## Finding the biaxial strain in the (0001) plane that gives GaBSbAs (R3m) a chosen mean nearest-neighbour distance

We want to find the biaxial strain in the (0001) plane at which GaBSbAs (R3m) has a mean nearest-neighbour distance of 2.242 Å, to within 0.001 Å. The calculations are done with PBEsol in Quantum ESPRESSO 7.5. Keep in mind that calculations are possible at 0, +0.8, +1.6 and +2.4 % and at no other settings.

The first run, at +0.8 %, gives 2.229 Å.

Known from physics: stretching a crystal usually moves its atoms apart. With the current value too low, the search moves to +1.6 % and obtains 2.236 Å.

A straight line through the last two runs reaches the target at about +2.29 %. The nearest available setting is +2.4 %, which gives 2.243 Å.

This lies within the tolerance around the target of 2.242 Å, so the search ends after three runs.